The biaxial strain in the (001) plane is to be found at which PbSe (rock salt) has a strain normal to the plane of 0.141 %, within 0.030 %. Calculations are done with PBEsol in SIESTA. Runs can be performed at the following settings only: -2, -1, +1 and +2 %.

The search begins at +2 %, which gives -0.330 %.

The value so far is too low. Since a crystal that is stretched in a plane usually gets thinner across it, +1 % was run next. It gave -0.161 %.

A straight line through the two latest results meets the target at about -0.8 %. The setting -1 % is taken as nearest and gives 0.146 %.

With this, the target of 0.141 % is matched within the tolerance. The search ends here.